This entry records the search for the biaxial strain in the (0001) plane at which the strain normal to the plane of Zn2Cd2SeS3 (P3m1) reaches -1.712 %, within 0.200 %. Each run is a Stillinger-Weber calculation performed in LAMMPS 22 Jul 2025. Calculations are available only at the following settings: -3, -1.5, +1.5 and +3 %.

The first run, at +1.5 %, gives -0.918 %. So far the result is too high. It is known that a crystal that is stretched in a plane usually gets thinner across it. The search therefore moves to +3 %, which yields -1.841 %. This is close enough to the target of -1.712 % to satisfy the tolerance. The search therefore ends, having required two runs. An interpolation between the calculated points places the exact value of -1.712 % at roughly +2.79 %.